Adjusting the biaxial strain in the (001) plane to set the minimum direct gap of SiGe3O8 (P2)

In this section, the biaxial strain in the (001) plane was sought at which the minimum direct gap of SiGe3O8 (P2) reached 5.10 eV to within 0.02 eV. The runs were made with PBE0@PBE in GPAW. Before these calculations, the structures had been relaxed with a different method, r2SCAN. Calculations could be performed at -1, -0.5, 0, +0.5 and +1 %, and at these settings alone.

The value obtained in the first run, at 0 %, was 5.27 eV.

The value was too high. Since one run alone did not indicate the direction, a second one followed at +1 %, giving 5.10 eV. This lay within the tolerance of the target, and the search ended there after two runs.